This section searches for the strain along [001] under uniaxial stress that gives PaNa3F8 (I4/mmm) a minimum optical phonon frequency of 45 cm⁻¹, within 1 cm⁻¹, using r2SCAN in the unnamed code. In this workflow the setting can take the values -1.2, 0, +1.2 and +2.4 % and nothing in between.

Our first setting is -1.2 %. The result is 62 cm⁻¹.

With the first result too high and the first setting already at the edge of the range, there is only one direction left to search. Running +1.2 % next gives 55 cm⁻¹.

That step helped but did not reach the target. A run further on, at +2.4 %, gives 45 cm⁻¹.

With that, the target is reached within the tolerance and the workflow stops.

The table below lists every run described above, in the order in which it was made.

| strain (%) | min. optical phonon at Γ (cm⁻¹) |
|---|---|
| -1.2 | 62 |
| 1.2 | 55 |
| 2.4 | 45 |